## A worked search through crystals of space group R-3 for a given band gap

The task is to find which of 9 crystals of space group R-3 has a band gap of 3.157 eV, within 0.100 eV. For this, the band gap of one candidate after another is calculated with AM05, using SIESTA 5.4.2.

Before the search is started, the known values of formation energy for the candidates are listed, taken from earlier calculations.

```
candidate   formation energy (eV/atom)
Sc2AlBiO6                      -2.6995
Y2CdSiO6                       -2.7837
Na2LiOs2O6                     -1.3350
Li2NbBiSe6                     -0.5420
ZnSnO3                         -1.4793
Li2NbBiO6                      -1.8151
Lu2CdSiO6                      -2.7216
La2AlBiO6                      -2.6884
Li2NbBiS6                      -0.5591
```

Earlier results for crystals of space group R-3 show that those with a higher formation energy mostly have a smaller band gap. This is used to guide the choice of the next candidate. A value of 1.315 eV is obtained for ZnSnO3, the first candidate. This result is too low, so a crystal with a lower formation energy is chosen next: Sc2AlBiO6, whose formation energy is -2.6995 eV/atom. It gives 2.859 eV. The value is too low. The next candidate is therefore Y2CdSiO6, whose formation energy of -2.7837 eV/atom is lower, and 3.504 eV is found for it. A higher formation energy should bring the value down, so Lu2CdSiO6 is chosen, with -2.7216 eV/atom. Its result is 3.110 eV. This result lies within the tolerance, and the search among the crystals is stopped here after four runs.